The density of states near the Fermi level of NiSe2 (CdI2 type) as a function of share of Ni replaced by Pt

Our task is to find the share of Ni replaced by Pt that brings the density of states near the Fermi level of NiSe2 (CdI2 type) to 0.472 states/eV per atom, within 0.010 states/eV per atom. Each trial is a calculation with OFR2, run in VASP. The atomic positions and cell shapes had already been relaxed with r2SCAN+D3(BJ). The present calculations start from those structures. The choice is restricted. Runs are possible at 0, 33.3, 66.7 and 100 %, and not at values in between.

At 66.7 %, the starting point, the value comes out as 0.388 states/eV per atom. Too low. Since one run gives no direction, the next run is at 33.3 %, and it yields 0.422 states/eV per atom. We moved in the right direction, but not far enough. So we continue to 0 %, which gives 0.467 states/eV per atom. This is within the tolerance of the target, so the search ends after three runs.